Which of 11 crystals of space group I-4m2 that contain oxygen attains a minimum direct gap of 2.3 eV, within a tolerance of 0.1 eV? Candidates are calculated in turn, at the PBEsol level in SIESTA. The calculations start from structures that had been relaxed with r2SCAN.

The table below gives the mean atomic mass of each candidate, which is known in advance.

| candidate | mean atomic mass (u) |
|---|---|
| LaNbSi2O8 | 34.66 |
| YNbSi2O8 | 30.50 |
| MgZn4O5 | 36.58 |
| Mg4CdO5 | 28.96 |
| NbAlSi2O8 | 25.34 |
| LuNbSiGeO8 | 41.38 |
| NbAlSiGeO8 | 29.05 |
| ScNbSi2O8 | 26.84 |
| Zn4CdO5 | 45.39 |
| ScNbSiGeO8 | 30.55 |
| YNbSiGeO8 | 34.21 |

Among crystals of space group I-4m2 that contain oxygen, a higher mean atomic mass has generally gone together with a smaller minimum direct gap in earlier results. The search makes use of this.

1. The first candidate is Zn4CdO5, whose minimum direct gap comes out at 0.4 eV.
2. To raise the result, a candidate with a lower mean atomic mass is needed, and YNbSiGeO8 (34.21 u) is calculated next, giving 2.9 eV.
3. A straight line through the last two results puts the target at a mean atomic mass of about 36.89 u. Of the remaining candidates, MgZn4O5 comes nearest (36.58 u), and it gives 1.2 eV.
4. The two most recent results, taken as lying on a straight line, indicate a mean atomic mass of approximately 35.05 u. LaNbSi2O8, with 34.66 u, is closest to this and yields 2.3 eV.

The target of 2.3 eV is matched to within the tolerance, and the search among the crystals stops here.